For TiAlCu2 (Heusler), an elastic constant C12 of 189.5 GPa is wanted, with a tolerance of 3.0 GPa. The pressure is changed from run to run, and the elastic constant C12 is calculated each time with PET-OMAD-S in UPET. Calculations can be run only at the following settings: 0, 4, 8 and 16 GPa.

At 0 GPa, the first run gives 118.7 GPa.

The first run was made at an end of the range, and the value obtained was too low. Only the settings on one side therefore remain, so 8 GPa is tried next. It gives 152.8 GPa.

By a linear estimate through the last two points, about 16.6 GPa would be needed. The run is therefore made at 16 GPa, the nearest available setting, and gives 187.6 GPa.

The target is therefore met within the tolerance, and the search ends here after three runs.